Looking for a target ionisation energy among films that contain sulfur

Goal: among 10 films that contain sulfur, find one whose ionisation energy is 6.040 eV, allowing 0.050 eV either way. We run PBE in GPAW for one candidate at a time.

The table below lists the mean nearest-neighbour distance for each candidate, as found in earlier calculations.

```json
[
  {"candidate": "GaCuSeS(11-20)", "crystal structure": "P3m1", "film": "5.9 Å", "mean nearest-neighbour distance (Å)": 2.339},
  {"candidate": "CsGaS2(001)", "crystal structure": "C2/c", "film": "8.3 Å", "mean nearest-neighbour distance (Å)": 2.580},
  {"candidate": "BeS(110)", "crystal structure": "zinc blende", "film": "5.2 Å", "mean nearest-neighbour distance (Å)": 2.053},
  {"candidate": "LiScS2(11-20)", "crystal structure": "R-3m", "film": "3.7 Å", "mean nearest-neighbour distance (Å)": 2.398},
  {"candidate": "InCuSeS(010)", "crystal structure": "Cc", "film": "4.0 Å", "mean nearest-neighbour distance (Å)": 2.364},
  {"candidate": "In2SeS2(100)", "crystal structure": "C2", "film": "9.9 Å", "mean nearest-neighbour distance (Å)": 2.545},
  {"candidate": "NaBiS2(100)", "crystal structure": "Fdd2", "film": "10.2 Å", "mean nearest-neighbour distance (Å)": 2.683},
  {"candidate": "In2TeS(100)", "crystal structure": "Pmn2_1", "film": "6.4 Å", "mean nearest-neighbour distance (Å)": 2.633},
  {"candidate": "SrS(110)", "crystal structure": "rock salt", "film": "8.6 Å", "mean nearest-neighbour distance (Å)": 2.895},
  {"candidate": "GaInS3(010)", "crystal structure": "Cm", "film": "5.8 Å", "mean nearest-neighbour distance (Å)": 2.295}
]
```

Earlier results for films that contain sulfur show that those with a larger mean nearest-neighbour distance mostly have a lower ionisation energy. We use that to pick the next candidate. First up is NaBiS2(100), with an ionisation energy of 4.900 eV. The result is below the target, so we move to a smaller mean nearest-neighbour distance and try GaCuSeS(11-20), at 2.339 Å. It gives 5.169 eV. That is too low, so we pick a crystal with a smaller mean nearest-neighbour distance next: BeS(110), whose mean nearest-neighbour distance is 2.053 Å. It gives 6.512 eV. That is too high, so we pick a crystal with a larger mean nearest-neighbour distance next: GaInS3(010), whose mean nearest-neighbour distance is 2.295 Å. It gives 6.234 eV. The search ends here. From the numbers so far and the rule guiding the search, the crystal we want needs a mean nearest-neighbour distance somewhere between 2.295 Å and 2.339 Å. None of the candidates still untested falls in that range, so we are stopping. The best we saw was GaInS3(010), with 6.234 eV.